### Finding a target maximum instantaneous d-shell moment among crystals of space group P-43m

We look for a maximum instantaneous d-shell moment of 3.17 μB, within 0.20 μB, among 9 crystals of space group P-43m. Each candidate is calculated in turn with PBEsol+DMFT in w2dynamics. All structures used here come from an earlier relaxation with r2SCAN. The DMFT results are for the paramagnetic state at 600 K. Here are the maximum lasting d-shell moments of all candidates, taken from earlier calculations.

| candidate | max. lasting moment of a d shell (μB) |
|---|---|
| CuBC4N4 | 0.000 |
| Mn3BeSe4 | 4.811 |
| In7Au4Pd | 0.010 |
| MnBe3Se4 | 4.776 |
| Ni4Si5Ge3 | 0.020 |
| Mn8Co4SiGe3 | 3.390 |
| Mn8Co4Si3Ge | 2.869 |
| NaLuRhSb | 0.057 |
| InAu4Pd7 | 0.041 |

In previous results for crystals of space group P-43m, the maximum instantaneous d-shell moment is mostly larger when the maximum lasting d-shell moment is larger. That trend guides which candidate to try.

The first candidate is InAu4Pd7, with a maximum instantaneous d-shell moment of 0.66 μB. The value falls short, so the next choice is Mn8Co4Si3Ge, with a larger maximum lasting d-shell moment of 2.869 μB. It comes out at 3.17 μB. The result is within the tolerance. This is the crystal we were searching for.